## Finding the biaxial strain in the (001) plane at which Sn3Sb2 (Pn-3m) reaches a target mean nearest-neighbour distance

In this protocol the biaxial strain in the (001) plane is varied until the mean nearest-neighbour distance of Sn3Sb2 (Pn-3m), calculated with PET-OMat-S in UPET, matches 3.101 Å within 0.001 Å. Only the settings -1, 0, +1 and +2 % are admissible in the runs, which means that the search proceeds over these values alone.

At 0 %, the starting point of the search, the result is 3.088 Å. As the current result is too low and stretching a crystal usually moves its atoms apart, the search continues on the side this indicates, with +1 %. That run gives 3.096 Å. The linear estimate from the last two runs places the target at roughly +1.6 %, so the next run is made at +2 %, the nearest setting available. It gives 3.102 Å. With this value inside the tolerance, the search is complete after three runs.